The question is at which pressure the lattice parameter a of ZnCu2PbSe4 (I-4) reaches 5.7243 Å, within 0.0100 Å. It is answered by HISS calculations in the unnamed plane-wave code. The runs are restricted to 0, 2, 4 and 6 GPa.

A starting run at 4 GPa yields 5.6369 Å.

It is known that pressure usually shortens the lattice parameters. With the current value too low, the search was therefore moved to 0 GPa, which gave 5.7469 Å.

The target lies between the results at 0 GPa and 4 GPa, so 2 GPa is tried next. It gives 5.6878 Å.

The target of 5.7243 Å could not be met within the tolerance. It lies between the results for 0 GPa and 2 GPa, two neighbouring settings, of which 0 GPa comes closer with 5.7469 Å. Interpolating linearly between the two results, 5.7243 Å is reached at about 0.8 GPa.